The question is at which pressure the shear modulus of ZnCO3 (R-3c) reaches 66 GPa, within 1 GPa. Calculations with PBEsol in Quantum ESPRESSO 7.5 answer it. Calculations are available only at 0, 2.5, 5 and 10 GPa.

The search starts at 0 GPa. The result is 55 GPa. The first run was made at a setting at one end of the range, and its value was too low, so only settings on one side remain. The next run therefore uses 2.5 GPa, which gives 59 GPa.

A linear estimate from the last two runs puts the target near 6.9 GPa. The closest setting that can be used is 5 GPa. The run there gives 62 GPa. By a linear estimate, the target lies at about 8.3 GPa. We take the nearest available setting, 10 GPa. The result is 68 GPa. The settings 5 GPa and 10 GPa are neighbours. The target of 66 GPa lies between their results. Neither result is within the tolerance. The closer one comes from 10 GPa, with 68 GPa. A straight line between the two results reaches the target at about 8.3 GPa.